Target: a minimum direct gap of 1.863 eV for AlAs (zinc blende), within 0.020 eV. Setting to vary: biaxial strain in the (001) plane. Each value is calculated with revPBE in FLEUR. The crystal structures were relaxed beforehand with PBEsol. Only 0, +0.75, +1.5 and +2.25 % can be used as settings.

First run: 0 %. Result: 2.071 eV.

The first run used the setting at one end of the range, and its value came out too high. Only settings on one side remain, so +1.5 % is next. It gives 1.859 eV. This meets the target of 1.863 eV. The search took two runs.